We're searching for the pressure that gives AlCu2Ag (R3m) a mean nearest-neighbour distance of 2.503 Å, plus or minus 0.002 Å, by running r2SCAN in VASP at several settings. Runs exist for 0, 1.5, 3, 4.5 and 6 GPa. Those are the only settings we can pick from.

At 0 GPa, the first calculation comes out at 2.536 Å. The value so far is too high. We know that pressure usually brings the atoms closer together, so the next setting should lie on the side that corrects this. That points to 3 GPa, which gives 2.519 Å.

If we draw a straight line through the last two runs, it reaches the target at about 5.8 GPa. The nearest setting we can use is 6 GPa, and that gives 2.503 Å. So the result falls within the tolerance, and the search is finished after three runs.